We want a mean nearest-neighbour distance of 1.8936 Å for WO3 (ReO3 type), within 0.0200 Å. The setting to change is the share of O replaced by S. All runs are vdW-DF-C09 calculations in SIESTA. The choice is limited to 0, 33.3, 66.7, 83.3 and 100 %. A run at a setting in between is not possible.

The first setting is 33.3 %. It gives 2.0146 Å.

Too high. With only one point, the direction is unclear. A run at 0 % gives 1.9075 Å.

This is close enough to 1.8936 Å. The search ends after two runs.